The aim is to find the share of Cl replaced by Br for which TiCl2F2 (Cmmm) has a density of 2.3 g/cm³, with a tolerance of 0.1 g/cm³. Each run is a calculation with PET-MAD-S 1.6+D3(BJ) in UPET. Keep in mind that runs exist for 0, 33.3, 66.7, 83.3 and 100 % only.

At 83.3 %, the first run gives 3.2 g/cm³. Too high. Since one point says nothing about the direction, we make a second run at 33.3 %, which gives 2.7 g/cm³.

Right direction, not far enough. The next run is at 0 %, which gives 2.3 g/cm³. This is within the tolerance, so the search stops here.